Searching crystals that contain nickel for a crystal with a target volume per atom

Goal: a volume per atom of 15.359 Å³ (tolerance 0.200 Å³) among 11 crystals that contain nickel. Method: SevenNet-l3i5 in SevenNet 0.13.0, one candidate per run. Known mean atomic mass of the candidates:

| candidate | structure | mean atomic mass (u) |
|---|---|---|
| ZnNiCu2 | P4/mmm | 62.79 |
| Fe2Ni | I4/mmm | 56.79 |
| FeCoNi6 | R-3m | 58.37 |
| NaNiO2 | C2/m | 28.42 |
| InNi2SbO6 | R3 | 45.00 |
| LaDyNi2C4 | Amm2 | 58.35 |
| FeCoNi2B2 | Fmm2 | 42.30 |
| YNiRh4 | Cmmm | 93.21 |
| Hf3CoNiSi3 | Cmc2_1 | 92.17 |
| Co3Ni2Cu | P-3m1 | 59.62 |
| Co2Ni2Pd | R-3m | 68.33 |

For crystals that contain nickel, earlier results show that a higher mean atomic mass mostly goes with a larger volume per atom, and I choose the next candidate on that basis.

1. Starting candidate: FeCoNi2B2, result 8.835 Å³.
2. To bring the value up, I picked YNiRh4, with a higher mean atomic mass (93.21 u), and got 16.625 Å³.
3. Linear estimate: mean atomic mass of about 84.94 u. Nearest remaining candidate: Hf3CoNiSi3, 92.17 u. Result: 15.254 Å³.

This is the crystal the search was meant to find, and no further candidates need checking.